Which of 9 crystals of space group Imm2 has a band gap of 1.65 eV, within 0.06 eV? We calculate the band gap for one candidate at a time with SCAN+rVV10 in VASP. Earlier calculations provide the volume per atom for all candidates, as listed here.

| candidate | volume per atom (Å³) |
|---|---|
| Al2GaAs3 | 22.7 |
| ZnCd2SeS2 | 24.0 |
| ZnCd2Te3 | 32.1 |
| MgCd2SeS2 | 25.2 |
| Al2GaSb3 | 29.0 |
| Cd2HgTe3 | 34.2 |
| Al2GaP3 | 20.3 |
| Cd2HgSeS2 | 26.2 |
| Al2GaN3 | 10.7 |

The search relies on a rule for crystals of space group Imm2. From earlier results, those with a larger volume per atom mostly show a smaller band gap.

First candidate: Al2GaP3. Result: 1.85 eV. Above the target, so we move to a larger volume per atom. Al2GaAs3 has 22.7 Å³ and gives 1.67 eV. This crystal is the match. The search took two runs.